Finding the biaxial strain in the (0001) plane that gives WS2 (P6_3/mmc) a chosen volume per atom

We want to find the biaxial strain in the (0001) plane at which WS2 (P6_3/mmc) has a volume per atom of 17.1 Å³, with a tolerance of 0.1 Å³. To do this, we run PBE+D3(BJ) calculations in VASP 6.6.1 at several settings. Only a fixed set of settings is available for the runs, namely -3, -2, -1 and 0 %.

The first run, at -3 %, gives 16.6 Å³. The result so far is too low. Since stretching a crystal usually gives it more volume, the next setting should lie on the side that corrects this, so we ran -1 %, which gave 17.1 Å³. This meets the target within the tolerance, and the search stops here. All together, two runs were made.